Which of the crystals of space group Imma has the wanted band gap?

Task: among 13 crystals of space group Imma, find one with a band gap of 1.9 eV, within 0.1 eV. Each candidate is calculated separately with PBE in CP2K. The crystal structures were relaxed beforehand with PBEsol, a different method from the one used for these values. Each candidate's mean atomic mass is given below. It does not need to be calculated:

```
candidate  mean atomic mass (u)
WMo                         140
LaLuZr2O7                    55
LaAlO3                       43
TiTaW                       138
SnO2                         50
HfSnTe4                     135
Hf2SiN4                      63
FeCo                         57
GaBiO3                       65
BaHfGe2O7                    52
HfVRe                       139
Ge2SiN4                      33
ScAl2InN4                    34
```

To pick the next candidate, we use a trend seen in earlier results for crystals of space group Imma: a higher mean atomic mass mostly comes with a smaller band gap. Starting with FeCo, the result is 0.0 eV. Since the result is too low, we pick a crystal with a lower mean atomic mass, namely Ge2SiN4 (33 u), and get 2.4 eV. From a linear estimate based on the last two results, the target lies near a mean atomic mass of 38 u. We take ScAl2InN4 (34 u) and get 1.9 eV. The search among the candidates therefore ends with this crystal, whose result lies within the tolerance.